## Which value of the pressure brings H9C14NO (P2_1/c) to the wanted change in volume per atom

The question was what pressure brings the change in volume per atom of H9C14NO (P2_1/c) to −12.8 %, give or take 0.5 %. I searched for the answer with r2SCAN+D3(BJ) in the unnamed code. Of all the settings, only 1.5, 3, 4.5 and 6 GPa are open to me for runs.

My first run, at 6 GPa, gave −18.4 %. The value from my first run was too low, and that run had used the last setting available in that direction. That left one side only, so I tried 3 GPa and got −12.6 %. Close enough to the target, so I stopped here.